Which of 15 crystals of three elements has an effective electron mass of 0.32 mₑ, within 0.01 mₑ? The effective electron mass is calculated for one candidate at a time, with WC in FLEUR. The geometries entering these calculations come from an earlier relaxation with PBE. The minimum direct gap of each candidate is known from earlier calculations and is listed in the following table.

```
candidate	minimum direct gap (eV)
Si2PbC3 (Imm2)	0.74
AlInO3 (R3c)	2.20
CaAs2O6 (P-31m)	3.55
CsMgCl3 (P6_3/mmc)	5.02
Mg3SO2 (P-3m1)	0.41
LaAlO3 (cubic perovskite)	3.53
Ga2CS (R3m)	1.06
AlIn3O6 (R3)	1.58
TiGeO3 (cubic perovskite)	2.09
ZnSiN2 (P3m1)	0.63
Ba2TeO (P3m1)	1.25
RbPbBr3 (cubic perovskite)	1.66
Ge3SnO8 (Cmmm)	0.77
ScInN2 (P3m1)	1.30
K2LiSb (Cmcm)	0.92
```

For crystals of three elements, earlier results indicate that a larger minimum direct gap mostly goes with a larger effective electron mass, and the choice of candidates is guided by this.

The calculation for Mg3SO2, the first candidate, yields 0.27 mₑ. The value is below the target, which points to a larger minimum direct gap. Accordingly, Ga2CS (minimum direct gap 1.06 eV) is calculated and gives 0.32 mₑ. With this value the target of 0.32 mₑ is met within the tolerance, and this crystal is taken as the one sought.